You want to know which of 11 films that contain zinc comes to an ionisation energy of 6.431 eV, give or take 0.070 eV. I work through them one at a time with LDA in Quantum ESPRESSO. The geometries are those relaxed with PBEsol, a separate step with another method.

Here is the band gap for each candidate, as known from earlier calculations.

| candidate | crystal structure | film | band gap (eV) |
|---|---|---|---|
| Mg2Zn3F10(001) | – | 8 Å, Mg at the surface | 4.067 |
| Zn5Se2S3(110) | – | 10 Å, Se at the surface | 1.980 |
| MgZnHgS3(11-20) | P3m1 | 7.9 Å | 1.734 |
| MgZnSe2(11-20) | P3m1 | 8.2 Å | 2.272 |
| CdZnS2(11-20) | R3m | 7.9 Å | 1.852 |
| Zn3Cd2F10(001) | – | 8 Å, Cd at the surface | 2.733 |
| MgZnO2(110) | P4/mmm | 10.6 Å | 1.304 |
| ZnS(110) | – | 10 Å, S at the surface | 2.274 |
| ZnGeAsP(11-20) | R3m | 7.8 Å | 0.353 |
| Zn5S3O2(110) | – | 10 Å, O at the surface | 1.123 |
| ZnSe(110) | zinc blende | 15.9 Å | 1.462 |

The choice follows a trend from earlier results for films that contain zinc: a larger band gap mostly comes with a higher ionisation energy.

For Zn3Cd2F10(001), the first candidate, the ionisation energy comes out at 6.943 eV. That is too high, so I take a crystal with a smaller band gap next: Zn5Se2S3(110), whose band gap is 1.980 eV. It gives 5.872 eV. The linear estimate from the last two results points to a band gap of about 2.373 eV. ZnS(110) is nearest among those left, with 2.274 eV, and comes out at 6.219 eV. After three runs, the search ends without a match. The results so far and the rule behind the search point to a crystal with a band gap between 2.274 eV and 2.733 eV, but none of the untried candidates lies in that range. The closest value comes from ZnS(110), at 6.219 eV.